# The mean nearest-neighbour distance of crystals that contain aluminium: a screening

The task: among 9 crystals that contain aluminium, find a crystal with a mean nearest-neighbour distance of 2.678 Å, within 0.030 Å. UPET 0.3.1 with PET-OMat-S calculates one candidate after another. For every candidate, we already know the mean atomic mass, listed here:

| candidate | mean atomic mass (u) |
|---|---|
| Al3Co2Ag (P2/m) | 51.1 |
| Al6Cu3PtRu2 (P4/mmm) | 62.5 |
| AlGa4In3N8 (Pm) | 47.6 |
| HfAlCu2 (P4mm) | 83.1 |
| Al3InAs2P2 (Pm) | 50.9 |
| Sc2Al2Sn (P4/mbm) | 52.5 |
| TiAlAu (P6_3/mmc) | 90.6 |
| Al2Cd (CdI2 type) | 55.5 |
| ScAl2GaO6 (P-3m1) | 26.5 |

The choice follows a trend from earlier results for crystals that contain aluminium: those with a higher mean atomic mass mostly have a larger mean nearest-neighbour distance. The first candidate, AlGa4In3N8, gives 1.985 Å. A higher mean atomic mass should raise the value, so we try TiAlAu (90.6 u) and find 2.672 Å. The crystal thus fulfils the condition, and the search ends after two runs.